Calculations with optPBE-vdW in VASP are used to find which of 12 crystals that contain nitrogen has a volume per atom of 9.6 Å³, within 0.4 Å³. They are made for one candidate at a time.

The table below gives the mean atomic mass of each candidate, which is known beforehand.

```
candidate          mean atomic mass (u)
ZrN (rock salt)                   52.62
C4S3N5 (P-1)                      17.85
CdCN2 (R-3m)                      38.11
ZnCd2C3N6 (C2/m)                  34.19
Ta3MoN2 (P3m1)                   111.14
H9C14NO (P2_1/c)                   8.29
AlB2N3 (P3m1)                     15.10
Au2C2SN2O (Pm)                    61.75
B2AsN (P-4m2)                     27.64
CuCSN (P6_3mc)                    30.41
ZrHfN2 (P6_3/mmc)                 74.43
La2AsN (P4/nmm)                   91.69
```

Earlier results for crystals that contain nitrogen show that those with a higher mean atomic mass mostly have a larger volume per atom. This guides the choice of the next candidate.

1. The search starts with CdCN2. Its volume per atom is 13.8 Å³.
2. Since the value is too high, the next candidate is H9C14NO, with a lower mean atomic mass of 8.29 u. Its result is 9.6 Å³.

This crystal satisfies the search, which ends here after two runs.